The question is this. At which biaxial strain in the (100) plane does the mean nearest-neighbour distance of Zr3Ti2N5 (C2/m) reach 2.1877 Å, within 0.0040 Å? We answer it with calculations using PBE in Quantum ESPRESSO 7.5. Only a fixed set of settings can be run: -4.5, -3, -1.5 and 0 %.

At -4.5 %, the starting point, the value comes out as 2.1153 Å. Here the result is too low. Since stretching a crystal usually moves its atoms apart, we can tell where to look rather than guess. The next run uses -1.5 %, and it yields 2.1711 Å.

From the last two points, a straight line predicts the target at roughly -0.6 %. At 0 %, the nearest available setting, we get 2.1873 Å. We are now within the tolerance, and the search is complete.